Problem: at which biaxial strain in the plane normal to [111] does the pressure of SrO (rock salt) reach 3.35 GPa, within 0.20 GPa? We answer this with calculations using PBEsol in the unnamed code. Runs are possible only at the settings -2.5, -2.08, -1.25, -0.83, -0.42, +0.42, +0.83, +1.25, +1.67 and +2.08 %.

We begin at +0.83 %. The result is -1.00 GPa.

The value so far is too low. We know that stretching a crystal lowers the pressure in it. This tells us which side to search. The next setting is -0.42 %, and it gives 0.53 GPa.

A linear estimate from the last two runs gives about -2.72 %. The nearest setting we can use is -2.5 %. There the value is 3.31 GPa.

The result agrees with the target 3.35 GPa within the tolerance. We stop after three runs.